The question addressed here is at which biaxial strain in the (111) plane the band gap of SiC (zinc blende) reaches 2.29 eV, within 0.01 eV, and calculations with VASP at the mBJ level are used to answer it. The crystal structures used here had previously been relaxed with PBE. It should be kept in mind that the available settings are limited to -1.5, -1, -0.5 and 0 %.

The first run, at 0 %, gives 2.35 eV.

A value that is too high at the very end of the range leaves only the settings on one side to be tried, and the search accordingly moved to -1 %, where the result was 2.30 eV.

This value is within the tolerance of the target, so no further runs were needed, and the search was complete after two runs.